The aim was to find the biaxial strain in the (010) plane at which the mean nearest-neighbour distance of AlIn3AsP3 (Cm) reached 2.4413 Å, within 0.0020 Å. This was determined by calculations with CHGNet 0.3.0+D3(BJ) in the chgnet package. No settings other than -1.2, 0, +1.2 and +2.4 % could be used for the runs.

Starting at 0 %, the calculation gave a value of 2.4326 Å. The current value was too low, and because stretching a crystal usually moves its atoms apart, the search turned to the side this implied. At +2.4 % the result was 2.4445 Å. A linear estimate from the last two runs placed the target near +1.8 %. The run was made at the closest available setting, +1.2 %, and gave 2.4361 Å. Although the settings +1.2 % and +2.4 % were neighbours whose results enclosed the target of 2.4413 Å, neither result fell within the tolerance. The nearest value, 2.4445 Å, came from +2.4 %. A linear estimate between the two put the target at about +1.9 %.